### Setting the minimum direct gap of SiCO4 (P2) by varying the biaxial strain in the (001) plane

The question is which biaxial strain in the (001) plane gives SiCO4 (P2) a minimum direct gap of 6.082 eV, with a tolerance of 0.030 eV. PBEsol calculations in VASP 6.6.1 settle it. Only the settings 0, +1.5, +3 and +4.5 % are available for calculation, and no values in between can be run.

A first run at 0 % yields 6.453 eV. The first run used the setting at one end of the range, and its result was too high. Only settings on one side remain, so the next run used +1.5 %, which gave 6.275 eV. A linear estimate puts the target at roughly +3.1 %, so the next run is at +3 %, the closest setting. It gives 6.084 eV. Since the result is within the tolerance, the search ends.

Each run mentioned above appears in the table below, listed in the order it was made.

```
strain (%)  minimum direct gap (eV)
0                             6.453
1.5                           6.275
3                             6.084
```